The question is at which share of S replaced by Sb the lattice parameter c of Bi2S3 (R-3m) reaches 27.7721 Å, within 0.0040 Å. I answered it with rev-vdW-DF2 calculations in VASP. We can run the calculations at 0, 4.76, 8.33 and 16.67 % and at no other setting.

The first run is at 8.33 % and gives 27.7875 Å.

Too high, and one result says nothing about the direction. The next run, at 16.67 %, gives 28.5391 Å.

The last change went in the wrong direction, so the next run is at 4.76 % on the other side. That gives 27.7706 Å.

That is within the tolerance, so the search stops here.

Interpolated, the exact target of 27.7721 Å corresponds to about 5.08 %.